Calculations with LDA in GPAW, done for one candidate at a time, are used to find which of 8 crystals of space group Pmc2_1 that contain oxygen has a band gap of 2.10 eV, within 0.10 eV. With PBEsol, the crystal structures had been relaxed prior to the calculations reported here. Already available for all candidates is the mean atomic mass, listed here.

```
candidate  mean atomic mass (u)
MgZnO2                     30.4
HfSnO4                     60.2
HfTiO4                     48.4
WMoO5                      51.4
ZnCdO2                     52.4
HfWO5                      63.2
TiSiO4                     23.3
TiWO5                      44.5
```

Since earlier results for crystals of space group Pmc2_1 that contain oxygen show a smaller band gap mostly where the mean atomic mass is higher, the candidates are chosen with this in mind.

The search begins with WMoO5, which gives 0.00 eV. Too low. Moving to a lower mean atomic mass, the next choice is MgZnO2 (30.4 u), which yields 2.06 eV. Since the result falls within the tolerance of the target, this crystal is the answer and the search ends.